On the strain along [0001] under uniaxial stress required for a given maximum zone-centre phonon frequency without LO shift of Al4C3 (R-3m)

The question considered here is which strain along [0001] under uniaxial stress gives Al4C3 (R-3m) a maximum zone-centre phonon frequency without LO shift of 832.51 cm⁻¹, to within 3.00 cm⁻¹. It is answered with PBEsol calculations carried out in VASP 6.6.1. The set of settings at which calculations were possible is limited to 0, +1, +2 and +3 %.

The search begins at +2 %, where the value obtained is 811.58 cm⁻¹. Being too low, the first value calls for a second run, since the appropriate direction cannot be inferred from one result. At +1 %, the value is 834.24 cm⁻¹. With this result inside the tolerance, the search is complete after two runs.